At which pressure does the Fermi velocity of HfTiN2 (P4/mmm) reach 7.554 ×10⁵ m/s, within 0.009 ×10⁵ m/s? Calculations with PBE in FLEUR answer this question. Before these calculations, all structures had been relaxed with PBEsol. Calculations can only be run at 0, 2, 4 and 6 GPa.

The first run, at 4 GPa, gives 7.669 ×10⁵ m/s.

Too high so far. A single run cannot show the direction, so the next run is at 6 GPa, which gives 7.725 ×10⁵ m/s.

According to a straight line through the last two runs, about -0.1 GPa should meet the target. The run at 0 GPa, the closest setting, gives 7.554 ×10⁵ m/s.

That is close enough to 7.554 ×10⁵ m/s, so the search stops after three runs.